# Which of the crystals that contain magnesium had the wanted shear modulus

We looked among 8 crystals that contain magnesium for one whose shear modulus came to 33 GPa, within 1 GPa, calculating one candidate after another with PET-OMat-S in UPET.

For each candidate, the volume per atom was known from previous calculations. These values are collected in the following table.

```
candidate,structure,volume per atom (Å³)
BaCaMg4Sb4,P2/m,31.092
MgCdAg2,Heusler,18.960
Mg2Cd2TeSeS2,Amm2,27.994
Mg2ZnHgTe4,Cm,33.820
Mg2Cd4Te3S3,P3m1,30.023
Mg3SeS2,I-4m2,24.334
MgCl2,P6_3/mmc,26.513
Mg2MnNi4RhC2,I4/mmm,11.502
```

For crystals that contain magnesium, earlier results suggested that a larger volume per atom usually meant a lower shear modulus, so the search followed that lead.

The calculation for MgCl2, the first candidate, gave 11 GPa. The value was too low, pointing to a smaller volume per atom. The next candidate, MgCdAg2 with 18.960 Å³, gave 21 GPa. Too low, and the search moved to a smaller volume per atom, choosing Mg2MnNi4RhC2 (11.502 Å³), which gave 84 GPa. The search ended without a match. Judging by the results so far and the rule that had guided the search, the crystal we wanted should have had a volume per atom between 11.502 Å³ and 18.960 Å³, yet none of the untried candidates fell in that range. The closest result, after three runs, was that of MgCdAg2, at 21 GPa.